This search covers 14 films that contain sodium. The goal is a surface energy of 0.735 J/m², within 0.030 J/m². Each candidate is calculated in turn with r2SCAN in the unnamed plane-wave code.

Previously calculated values of the mean nearest-neighbour distance are shown below. Each row is one candidate.

| candidate | crystal structure | film | mean nearest-neighbour distance (Å) |
|---|---|---|---|
| K2Na3Cl5(100) | I4/mmm | 8.4 Å | 2.8243 |
| Na3BiO4(100) | I-42m | 5.2 Å | 2.0672 |
| KNa2AsO4(100) | I-42m | 5.7 Å | 1.9325 |
| Na3VO4(100) | I-42m | 5.0 Å | 1.8781 |
| Na2Be2O3(001) | P2_1/c | 9.8 Å | 1.7741 |
| NaPb3(111) | Cu3Au type | 16.8 Å | 3.3321 |
| Na4MgTe2Cl2(100) | I4/mmm | 8.8 Å | 2.7632 |
| ThNa2F6(10-10) | P-62m | 20.7 Å | 2.2581 |
| Na3Ag2Cl5(010) | Immm | 5.5 Å | 2.7415 |
| NaMgF3(001) | Pnma | 10.7 Å | 2.0152 |
| KNa2SbS4(001) | I-42m | 11.7 Å | 2.5899 |
| BaNaP(10-10) | P-62m | 20.4 Å | 3.0732 |
| NaMoO2(11-20) | R-3m | 8.5 Å | 2.0977 |
| Na3Bi(110) | Fm-3m | 13.4 Å | 3.1839 |

Among films that contain sodium, a larger mean nearest-neighbour distance usually goes with a lower surface energy. The search uses this to pick the next candidate. The first crystal tried is Na4MgTe2Cl2(100), with a surface energy of 0.194 J/m². The result is below the target. The next candidate should have a smaller mean nearest-neighbour distance. That is Na3VO4(100), at 1.8781 Å, which gives 0.765 J/m². The search is complete after two runs. This crystal meets the target.